**Matching a desired maximum zone-centre phonon frequency without LO shift within crystals of four elements**

The question is which of 12 crystals of four elements has a maximum zone-centre phonon frequency without LO shift of 515.05 cm⁻¹, within 20.00 cm⁻¹. Candidates were calculated one after another with PBE using VASP.

Values of the mean nearest-neighbour distance, obtained in earlier calculations, are available for all candidates and are listed below.

\begin{tabular}{lrr}
\hline
candidate & structure & mean nearest-neighbour distance (Å) \\
\hline
HfSiGe2O8 & P2 & 1.8409 \\
BaGaGeH & P3m1 & 2.1718 \\
SrSn2PbO6 & I-42m & 2.1948 \\
ZnSn2SeS2 & P3m1 & 2.5587 \\
NaAuBrCl & R3m & 2.6586 \\
Sr2HfTiO6 & P4/m & 2.1324 \\
Y2AlInN4 & I-4m2 & 2.1730 \\
MgZnCd2Te4 & I-4 & 2.7479 \\
Hf2SiSnO8 & Cmm2 & 1.9306 \\
Mg2Hg2TeSe3 & Cm & 2.6566 \\
YBi2ClO4 & P4/mmm & 2.4142 \\
ScAl2InN4 & I-4 & 1.9725 \\
\hline
\end{tabular}

The selection was guided by earlier results for crystals of four elements, in which a larger mean nearest-neighbour distance is mostly accompanied by a lower maximum zone-centre phonon frequency without LO shift. A value of 801.26 cm⁻¹ was obtained for the first candidate, HfSiGe2O8. A crystal with a larger mean nearest-neighbour distance was needed after this high value, and BaGaGeH, at 2.1718 Å, was calculated, giving 1104.71 cm⁻¹. Contrary to expectation, the result for BaGaGeH lies further from the target, so the mean nearest-neighbour distance alone is not decisive. Further candidates were then calculated. A crystal with a larger mean nearest-neighbour distance was needed after this high value, and MgZnCd2Te4, at 2.7479 Å, was calculated, giving 244.52 cm⁻¹. A straight line through the last two results indicates a mean nearest-neighbour distance near 2.5667 Å. Among those left, ZnSn2SeS2 (2.5587 Å) is nearest and gave 327.13 cm⁻¹. Too low a result led to the choice of a crystal with a smaller mean nearest-neighbour distance, namely YBi2ClO4 (2.4142 Å), which yielded 519.28 cm⁻¹. The search was accordingly concluded, this crystal being the one that was looked for.